### Matching a required minimum direct gap within crystals that contain indium

The search covers 12 crystals that contain indium. Target: a minimum direct gap of 0.9 eV, tolerance 0.1 eV. Each candidate is calculated separately with PBEsol in Quantum ESPRESSO. The crystal structures were relaxed beforehand with a different method, PBE. The table below gives the mean atomic mass of every candidate, which is known beforehand.

| candidate | structure | mean atomic mass (u) |
|---|---|---|
| Al2InP3 | Cmc2_1 | 43.62 |
| ScInCu2O4 | P-31m | 43.86 |
| Al2GaInSb4 | P-4m2 | 90.69 |
| Y2Sc2InN5 | R3m | 45.26 |
| Al2GaInP4 | Pm | 45.30 |
| AlInS3 | P6_3/mmc | 47.60 |
| ScInF6 | P-3m1 | 34.22 |
| Sc3Al4InN8 | R-3m | 29.35 |
| Ga2InP3 | Imm2 | 57.86 |
| YIn2N3 | Immm | 60.09 |
| AlInCu2O4 | P-3m1 | 41.61 |
| Sc8AlInN10 | P-1 | 32.08 |

Among crystals that contain indium, mean atomic mass and minimum direct gap mostly move in opposite directions in earlier results: a higher mean atomic mass goes with a smaller minimum direct gap. The search uses this.

Sc3Al4InN8 is calculated first. Its minimum direct gap is 1.4 eV. The result is above the target, so the next candidate has a higher mean atomic mass: AlInCu2O4, at 41.61 u. It gives 1.2 eV. From a straight line through the two latest results, the target corresponds to a mean atomic mass of about 60.00 u. The next candidate is YIn2N3, at 60.09 u, with a result of 0.4 eV. A straight line through the last two results places the target at a mean atomic mass of about 48.54 u. Of the remaining candidates, AlInS3 is nearest, at 47.60 u, and gives 0.9 eV. This crystal is the one sought. The search is complete.